## Finding the share of Co replaced by Mn that gives Fe4Co3Pt (P4/mmm) a desired density of states near the Fermi level

Calculations with PBE in the unnamed plane-wave code are used to determine the share of Co replaced by Mn at which Fe4Co3Pt (P4/mmm) reaches a density of states near the Fermi level of 0.900 states/eV per atom, allowing a deviation of 0.020 states/eV per atom. Calculations are available only at 0, 33.3, 66.7 and 100 %, so the answer can be given only in terms of these settings.

Starting at 33.3 %, the first run returns 0.955 states/eV per atom. With the value too high and only one point available, it is unclear which way the setting should move, so a further run is made at 0 %, where the result is 0.900 states/eV per atom. With this value inside the tolerance, the search is complete, having taken two runs in total.